A density of 1.956 g/cm³, within 0.100 g/cm³, is wanted from one of 12 crystals of space group R-3m that contain chlorine. Calculations with PBE in Quantum ESPRESSO test the candidates one after another. The table gives the known mean atomic mass of each candidate.

```
candidate    mean atomic mass (u)
Na2HCl                         21
CuAg3Br2Cl2                    77
K4NaCl5                        36
Na2Ti3Cl8                      36
SnPbCl4                        78
K2BrCl                         48
Na2BrCl                        40
NaTlCl2                        75
SrPbCl4                        73
Cd2AsCl                        84
In2PCl                         74
Cs2Rb2PCl                      84
```

Earlier results on crystals of space group R-3m that contain chlorine show mean atomic mass and density rising together in most cases. So a higher mean atomic mass points to a higher density.

1. SrPbCl4 is tried first. Its density is 4.151 g/cm³.
2. We need to come down, so we choose Na2BrCl, whose mean atomic mass is lower, at 40 u. This gives 2.643 g/cm³.
3. Assuming a straight line through the last two results, the target lies at a mean atomic mass of about 25 u. We pick Na2HCl, whose mean atomic mass of 21 u is closest, and get 1.789 g/cm³.
4. The result falls short of the target, so a higher mean atomic mass is needed. K4NaCl5 has 36 u and gives 1.946 g/cm³.

This is the crystal we looked for.